For Fe5Co3NiPt (Amm2), the question was at which biaxial strain in the (001) plane its volume per atom would equal 11.390 Å³, to within 0.010 Å³. Runs with PBEsol in VASP were made to answer it. Runs were possible at -2, -1, 0, +1 and +2 % and at no intermediate or further settings.

A first run was made at -2 % and gave 11.204 Å³. The result up to this point had been too low. As stretching a crystal usually gives it more volume, 0 % lay on the side that should correct this, and it gave 11.317 Å³. Drawing a straight line through the last two results placed the target near +1.3 %. The closest setting available was +1 %, and it gave 11.364 Å³. A linear estimate from the last two runs put the target at about +1.6 %, so the next run was made at the nearest available setting, +2 %. It gave 11.395 Å³. This was within the tolerance, and the search ended there.